## Finding a wanted mean nearest-neighbour distance among crystals that contain germanium

The search covers 8 crystals that contain germanium. The goal is a mean nearest-neighbour distance of 2.39 Å within 0.02 Å, calculated for each candidate in turn with PBEsol in the unnamed code. You start from the known mean atomic masses of the candidates, listed below.

| candidate | mean atomic mass (u) |
|---|---|
| Si2Ge3SnPbC (Pm) | 76.5 |
| Si3GeSn2N8 (Pm) | 36.2 |
| Zn2GeO3 (P3m1) | 41.9 |
| NiPtGe2 (P2_1/c) | 99.8 |
| GeSb2Te2S2 (Imm2) | 90.8 |
| Hf6Ta2Si2GeC (C2) | 131.1 |
| Mg2GeSnAsP3 (P1) | 51.0 |
| MgGeSb2 (I-42d) | 85.1 |

Among crystals that contain germanium, those with a higher mean atomic mass mostly have a larger mean nearest-neighbour distance in earlier results, and this guides our choice.

Hf6Ta2Si2GeC comes first, with a mean nearest-neighbour distance of 2.60 Å. Since the value exceeds the target, NiPtGe2 comes next, with a lower mean atomic mass of 99.8 u. It gives 2.39 Å. The value is close enough to 2.39 Å, so this crystal is the answer.